The thickness of a film with (101) faces required for the mean nearest-neighbour distance of HfO2 (P4_2/nmc) to reach 2.0819 Å, within a tolerance of 0.0010 Å, is located by a series of r2SCAN+D3(BJ)-ATM runs in the unnamed code. Only the settings 5.8, 8.8, 11.7 and 14.6 Å were accessible to the calculations.

The search is started at 14.6 Å, where 2.0594 Å is obtained.
The value from the first run at an extreme setting was found to be too low, which left settings on one side only. 11.7 Å was taken next and gave 2.0606 Å.
The direction is confirmed but the distance is too short, so the next run is placed at 5.8 Å. It results in 2.0824 Å.
This satisfies the target of 2.0819 Å: at 5.8 Å, a value of 2.0824 Å is obtained after three runs.